# Pressure as a route to a target maximum zone-centre phonon frequency without LO shift in Y2ScAlO6 (P-6m2)

The aim is to find the pressure at which Y2ScAlO6 (P-6m2) has a maximum zone-centre phonon frequency without LO shift of 859.0 cm⁻¹, within 2.0 cm⁻¹. Each run is a PBEsol calculation in VASP 6.6.1. A run can be set up at 0, 1.5, 3 and 6 GPa, but not at any other setting.

At 0 GPa, the first value is 825.0 cm⁻¹. The first run used a setting at one end of the range, and its result was too low. Only settings on one side of it remain. The next run uses 1.5 GPa and gives 833.7 cm⁻¹. A straight line through the last two points crosses the target at about 5.9 GPa. Of the available settings, 6 GPa is nearest. It gives 858.8 cm⁻¹. This result is close enough to the target, so no further run is needed.

Below is a summary of all the runs, kept in the order in which they were done.

| pressure (GPa) | max. phonon at Γ, no LO shift (cm⁻¹) |
|---|---|
| 0 | 825.0 |
| 1.5 | 833.7 |
| 6 | 858.8 |